Here we search 15 crystals of space group R3 for one whose formation energy comes to -1.6916 eV/atom within 0.1000 eV/atom. Calculations with PBE in CP2K are run for one candidate at a time.

We do not need to calculate the mean atomic mass, because it is already known for all candidates, and the table lists it.

| candidate | mean atomic mass (u) |
|---|---|
| Ga3InO6 | 42 |
| YCr2BiO6 | 50 |
| ZnSiBi2O6 | 61 |
| Y3GaO6 | 43 |
| MgTi2GeO6 | 29 |
| Ir8Si7Ge | 113 |
| Sc2GaInS6 | 47 |
| Ti3V3GaGe | 55 |
| TiNi4Si3 | 46 |
| Cr2BiSbO6 | 53 |
| Mg2ZrTiS6 | 38 |
| Mg2WGeO6 | 40 |
| Mg2ZrSiO6 | 26 |
| MnAl3O6 | 23 |
| MgCdW2O6 | 60 |

Our choice was guided by earlier results for crystals of space group R3, which show that those with a higher mean atomic mass mostly also have a higher formation energy.

The first candidate is ZnSiBi2O6, and its formation energy comes out as -1.5699 eV/atom. Since we are above the target, we look for a lower mean atomic mass. For MgCdW2O6 it is 60 u, and the result is -1.7179 eV/atom. So this is the crystal that was sought, and the search ends at this point.